Finding the biaxial strain in the (0001) plane that gives TeSe (P3_221) a chosen volume per atom

At what biaxial strain in the (0001) plane does the volume per atom of TeSe (P3_221) reach 28.09 Å³, to within 0.06 Å³? We answer this with calculations using PBE+D3(BJ) in ABINIT. The choice is restricted to -1.6, -0.8, 0, +0.8 and +1.6 %, since these are the only settings at which a run can be made.

At 0 %, the starting point, the result is 27.79 Å³. So far the value is too low. Physics gives a clear hint here: stretching a crystal usually gives it more volume. Following that hint, we move to +1.6 % and obtain 28.37 Å³. By a straight-line estimate from the two latest runs, we need about +0.83 %. The closest setting is +0.8 %, which gives 28.08 Å³. This is within the tolerance, and the search ends here after three runs.